### Matching a target minimum direct gap across crystals that contain molybdenum

For 13 crystals that contain molybdenum, vdW-DF-C09 calculations in SIESTA determine the minimum direct gap one crystal at a time until one matches 2.411 eV within 0.050 eV.

Earlier calculations supply these values of the mean nearest-neighbour distance for the candidates:

```
candidate   structure  mean nearest-neighbour distance (Å)
Al2MoO6         P-31m                                 1.91
MoSeS            P3m1                                 2.47
WMo3S8           Pmm2                                 2.41
In2MoO6         P-31m                                 1.99
Tl2MoO6         P-31m                                 2.01
HfAlGaMoO8         Cm                                 1.86
MoTeSe             Pm                                 2.62
WMoTe2S2           Cm                                 2.53
MoO3           P2_1/m                                 1.78
WMoO6            Amm2                                 1.81
MoSe2        P6_3/mmc                                 2.54
CdMoSiO6         P312                                 1.87
MoSeS           P-6m2                                 2.48
```

Among crystals that contain molybdenum, a larger mean nearest-neighbour distance mostly goes with a smaller minimum direct gap, according to earlier results. The search uses this to pick candidates. For WMoO6, the first candidate, the calculation yields 1.132 eV. The result falls short of the target. We pick MoO3, with a smaller mean nearest-neighbour distance of 1.78 Å, and obtain 2.437 eV. After two runs, MoO3 reaches 2.437 eV, within the tolerance.